# Finding the biaxial strain in the (001) plane that gives Co2PdPt (Pmmm) a chosen density

We look for the biaxial strain in the (001) plane that brings the density of Co2PdPt (Pmmm) to 12.883 g/cm³, allowing a tolerance of 0.030 g/cm³. The calculations use PET-OMat-S in UPET. Calculations are available only at -1.5, -0.75, 0, +0.75 and +1.5 %, so the answer has to be one of these settings.

A first calculation at -1.5 % yields 13.349 g/cm³. The value so far is too high. Since stretching a crystal usually lowers its density, the next setting to try is -0.75 %, which gives 13.171 g/cm³. The linear estimate from the last two runs is about +0.46 %. The nearest setting we can use is +0.75 %, giving 12.879 g/cm³. Since this is within the tolerance of the target value, the search is complete after three runs.

The complete sequence of runs is set out in the following table.

```
strain (%),density (g/cm³)
-1.5,13.349
-0.75,13.171
0.75,12.879
```